We want the pressure at which the lattice parameter b of Y3Sc4InN8 (Pm) reaches 3.317 Å, within 0.002 Å. MACE-MPA-0 calculations in MACE answer this. We can run the calculation only at 0, 1.5, 3 and 6 GPa.

At 0 GPa the calculation gives 3.327 Å. Physics points the way here: pressure usually shortens the lattice parameters. With the value too high, we pick 3 GPa. The result is 3.310 Å.

The last two runs give a linear estimate of about 1.8 GPa. We choose 1.5 GPa, the closest setting, and find 3.318 Å. The result is within the tolerance, so no further run is needed.

Each run from the steps above has one row in the table. The rows follow the order of the runs.

| pressure (GPa) | b (Å) |
|---|---|
| 0 | 3.327 |
| 3 | 3.310 |
| 1.5 | 3.318 |